This search looks for the biaxial strain in the (001) plane that brings the density of Ta2CS (Amm2) to 11.867 g/cm³, with a tolerance of 0.010 g/cm³, using PBEsol calculations run in VASP 6.6.1. The calculations are restricted to the following settings: 0, +0.8, +1.6 and +2.4 %.

Starting at +1.6 %, we obtain 11.697 g/cm³.

With the value too low, the choice of the next setting follows from the fact that stretching a crystal usually lowers its density. Accordingly, +0.8 % is tried next, and it yields 11.778 g/cm³.

From a straight line through the latest two values, the target falls at roughly -0.08 %. Running the nearest setting, 0 %, gives 11.861 g/cm³.

This is within the tolerance of the target, so the search ends here.